Using VASP with PBEsol, 11 crystals that contain oxygen are screened one at a time for a Young's modulus of 266.2 GPa, within 8.0 GPa. Known values of the formation energy, from earlier calculations, are as follows.

<table>
<tr><th>candidate</th><th>formation energy (eV/atom)</th></tr>
<tr><td>TiSiO4 (Cmmm)</td><td>-2.93</td></tr>
<tr><td>Ca3SiO (Pm-3m)</td><td>-1.56</td></tr>
<tr><td>LaAsO4 (I4_1/a)</td><td>-2.46</td></tr>
<tr><td>YBi2ClO4 (P4/mmm)</td><td>-2.14</td></tr>
<tr><td>Sc2GaInO6 (Cm)</td><td>-2.63</td></tr>
<tr><td>ZrCdO3 (R-3)</td><td>-2.53</td></tr>
<tr><td>MgAl2O4 (Imma)</td><td>-3.05</td></tr>
<tr><td>YAl2Cu3O6 (C2/m)</td><td>-2.18</td></tr>
<tr><td>BaPbO2 (R-3m)</td><td>-1.48</td></tr>
<tr><td>Y4TeSeO4 (Cmmm)</td><td>-3.11</td></tr>
<tr><td>ZrO2 (Pca2_1)</td><td>-3.55</td></tr>
</table>

Earlier results for crystals that contain oxygen show that those with a higher formation energy mostly have a lower Young's modulus. This guides the choice of candidates.

The first candidate is YBi2ClO4, and its Young's modulus comes out as 102.4 GPa. The value is below target. A lower formation energy should help, so Y4TeSeO4 (formation energy -3.11 eV/atom) was run next and gives 103.1 GPa. That is too low, so a crystal with a lower formation energy is next: ZrO2, with a formation energy of -3.55 eV/atom. It gives 269.0 GPa. Target of 266.2 GPa met. This crystal is the one the search was after.